Goal: among 16 crystals that contain gallium, one with a Debye temperature of 699.2 K, within 20.0 K. Candidates run one by one with PET-OMAD-S+D3(BJ) in UPET. Each candidate with its known mean atomic mass:

| candidate | structure | mean atomic mass (u) |
|---|---|---|
| AlGa5N6 | Cm | 38 |
| GaAg2BTeSe3 | P1 | 83 |
| ScGa5N6 | P3m1 | 40 |
| GaInAs2 | Pmm2 | 84 |
| ScAl4GaN6 | Cm | 26 |
| Ga4SbAs2P | P-42m | 73 |
| AlGa3BiAs3 | Amm2 | 84 |
| AlGaIn4As6 | P3m1 | 84 |
| LiGaSeS | P2/m | 47 |
| Al2GaSb2As | I-4m2 | 74 |
| GaAs | zinc blende | 72 |
| AlGaInN3 | P3m1 | 42 |
| GaInN2 | R-3m | 53 |
| Ga2In3As5 | Imm2 | 86 |
| Sc5GaIn2N8 | Cm | 40 |
| Ga2AsP | P3m1 | 61 |

In earlier results for crystals that contain gallium, the Debye temperature is mostly lower when the mean atomic mass is higher. This is used to pick candidates.

First candidate: GaAs, Debye temperature 311.5 K.

That is too low, so the next candidate has a lower mean atomic mass: ScAl4GaN6, with 26 u. It gives 711.0 K.

Done: ScAl4GaN6 gives 711.0 K, in two runs.